### Which of the crystals of three elements has the wanted maximum zone-centre phonon frequency without LO shift?

This example searches among 11 crystals of three elements. The goal is a maximum zone-centre phonon frequency without LO shift of 898.37 cm⁻¹, within 30.00 cm⁻¹. Each run calculates one candidate with PET-OMAD-S in UPET 0.3.1.

We start from the mean atomic mass, which is known for all candidates:

```
candidate,structure,mean atomic mass (u)
Zr4As5P3,Pm,69
ZnHg5Te6,P31m,153
Si8GeC,Imm2,31
In5As3P2,R3m,86
Cu2SiO3,Cmc2_1,34
TaV3C4,Pm-3m,48
Ca2ZnN2,I4/mmm,35
ScGaCu2,Heusler,60
Ga2TeS,R-3m,75
Hf4AlC3,P6_3/mmc,97
RbLiH2,P4/mmm,24
```

What do earlier results tell us? For crystals of three elements, the maximum zone-centre phonon frequency without LO shift is mostly lower when the mean atomic mass is higher. We pick candidates with this in mind.

First we calculate Ca2ZnN2. This gives 671.33 cm⁻¹. The result lies below the target. So we turn to Si8GeC, which has a lower mean atomic mass of 31 u. Its value is 569.57 cm⁻¹. The value for Si8GeC went away from the target. The mean atomic mass is clearly not the only factor. The search continues. We are too low. A crystal with a lower mean atomic mass should help. RbLiH2 has 24 u and gives 906.69 cm⁻¹. The search ends here, since this crystal is the one we looked for.